The search looks among 11 crystals of space group P3m1 for one with a maximum zone-centre phonon frequency without LO shift of 701.55 cm⁻¹, within 20.00 cm⁻¹. Each candidate is calculated in turn with vdW-DF-C09 in SIESTA.

The table below gives the known mean atomic mass of every candidate.

| candidate | mean atomic mass (u) |
|---|---|
| Pb2TeSe | 155.2 |
| Ge3C | 57.5 |
| InBSbN | 65.3 |
| Si3Sn | 50.7 |
| MgCdSe2 | 73.7 |
| Zn2TeSe | 84.3 |
| BSbP2 | 48.6 |
| MgZn2SeS2 | 49.7 |
| GaInN2 | 53.1 |
| GaBP2 | 35.6 |
| InBN2 | 38.4 |

Earlier results for crystals of space group P3m1 show that those with a higher mean atomic mass mostly have a lower maximum zone-centre phonon frequency without LO shift. This trend guided the choice of candidates.

1. The search starts with Zn2TeSe. The result is 234.82 cm⁻¹.
2. The result is too low. The next crystal, GaBP2, has a lower mean atomic mass of 35.6 u. It yields 707.72 cm⁻¹.

This crystal is therefore the one sought.